# Screening films that contain tin by surface energy

We ask which of 10 films that contain tin has a surface energy of 1.169 J/m², within 0.030 J/m². We compute the surface energy for one candidate at a time with SevenNet-0+D3(BJ) in SevenNet. The following table lists the mean nearest-neighbour distance of every candidate from earlier calculations.

| candidate | crystal structure | film | mean nearest-neighbour distance (Å) |
|---|---|---|---|
| SnO2(101) | rutile | 5.3 Å | 2.022 |
| SnSiO4(010) | Cmmm | 6.4 Å | 1.863 |
| MgSnO3(11-20) | R-3 | 7.9 Å | 2.017 |
| MgSnN2(11-20) | P3m1 | 6.9 Å | 2.023 |
| MgSnP2(110) | I-42d | 8.4 Å | 2.486 |
| Sr2HfSnO6(100) | I4/m | 11.5 Å | 2.130 |
| SrSnN2(100) | P4/nmm | 6.0 Å | 2.188 |
| GeSnO4(001) | P2_1/c | 7.7 Å | 1.895 |
| SnS2(110) | Pa-3 | 6.8 Å | 2.410 |
| Sr2TiSnO6(100) | I4/m | 11.2 Å | 2.062 |

Previous results on films that contain tin indicate that the surface energy is mostly lower where the mean nearest-neighbour distance is larger. The search relies on this trend. We compute MgSnN2(11-20) first and obtain 1.479 J/m². Since the value is above the target, we try SrSnN2(100), with a larger mean nearest-neighbour distance of 2.188 Å. This gives 1.084 J/m². Fitting a straight line to the last two results gives a mean nearest-neighbour distance of about 2.152 Å. Of the candidates left, Sr2HfSnO6(100) lies closest with 2.130 Å. The calculation returns 1.410 J/m². The search ends without a match. The results so far and the search rule place the wanted crystal at a mean nearest-neighbour distance between 2.130 Å and 2.188 Å. No untried candidate has a mean nearest-neighbour distance in that range. The closest result was that of SrSnN2(100), at 1.084 J/m².